### Screening of crystals of space group P6_322 for a chosen formation energy

This search covers 10 crystals of space group P6_322. It looks for a formation energy of -0.446 eV/atom, within 0.060 eV/atom. Each run is a PBEsol calculation in Quantum ESPRESSO 7.5 for a single candidate.

The mean nearest-neighbour distance of each candidate is known from earlier calculations. The values are listed below.

| candidate | mean nearest-neighbour distance (Å) |
|---|---|
| SiO2 | 1.614 |
| CO2 | 1.380 |
| TaAl5 | 2.776 |
| NbAl5 | 2.785 |
| SnO2 | 1.934 |
| Zr3C | 2.282 |
| Zr3O | 2.250 |
| GeO2 | 1.738 |
| Nb3CN2 | 2.200 |
| Nb3C2N | 2.211 |

Earlier results cover crystals of space group P6_322. Within this group, the formation energy is mostly higher when the mean nearest-neighbour distance is larger. This trend guides the next choice. The first candidate is Nb3CN2. Its formation energy comes out as -1.105 eV/atom. The value lies below the target. So the next candidate should have a larger mean nearest-neighbour distance. NbAl5 is chosen, at 2.785 Å. Its result is -0.211 eV/atom. A straight line through the last two results puts the target at a mean nearest-neighbour distance of about 2.631 Å. Among those left, TaAl5 comes nearest, at 2.776 Å. It gives -0.163 eV/atom. With TaAl5, the value moved the wrong way. So the mean nearest-neighbour distance alone does not decide the outcome. Since the value is too high, Zr3C follows. Its mean nearest-neighbour distance of 2.282 Å is smaller. The calculation gives -0.414 eV/atom. This is the crystal looked for. The search concludes.